## A target maximum atomic spin moment among films with (001) faces that contain nickel

Which of these 15 films with (001) faces that contain nickel reaches a maximum atomic spin moment of 2.934 μB? A miss of up to 0.090 μB is allowed. We compute the maximum atomic spin moment of one candidate after another, using PBE in SIESTA. Below is the density of states near the Fermi level for each candidate. These values come from earlier calculations.

```
candidate       crystal structure                     film  DOS within 0.2 eV of the Fermi level (states/eV per atom)
Fe5Ni7Ru2(001)                  –   9 Å, Ru at the surface                                                        1.2
CoNi2CuIr(001)                  –  12 Å, Ir at the surface                                                        1.3
FeNi(001)                    P2/m                   22.6 Å                                                        0.9
FeNi2(001)                 I4/mmm                   21.2 Å                                                        0.9
CoNi2CuPt(001)                  –  12 Å, Pt at the surface                                                        1.3
Fe5Ni7Cu2(001)                  –   9 Å, Cu at the surface                                                        1.0
Fe2NiPt3(001)                P2/m                    6.6 Å                                                        1.1
Mn2Fe5Ni7(001)                  –   9 Å, Mn at the surface                                                        1.0
Co2Ni2Cu(001)                   –  12 Å, Co at the surface                                                        1.2
CoNi2CuRu(001)                  –  12 Å, Ru at the surface                                                        1.3
Fe2NiO3(001)               I4/mmm                   13.0 Å                                                        0.7
CoNiH2(001)                     –   7 Å, Co at the surface                                                        0.9
MnNi2Ge2(001)                Cmcm                    9.9 Å                                                        0.6
FeCoNi(001)                  P2/m                   12.3 Å                                                        0.8
Ni(001)                       fcc                   10.5 Å                                                        1.7
```

We use a rule from earlier results for films with (001) faces that contain nickel. A higher density of states near the Fermi level usually comes with a smaller maximum atomic spin moment. This guides the choice. Our first choice is Fe2NiO3(001). The calculation gives 3.701 μB. Too high. The next candidate should have a higher density of states near the Fermi level. We take FeNi(001) (0.9 states/eV per atom), which gives 2.906 μB. This crystal meets the target of 2.934 μB. The search is complete.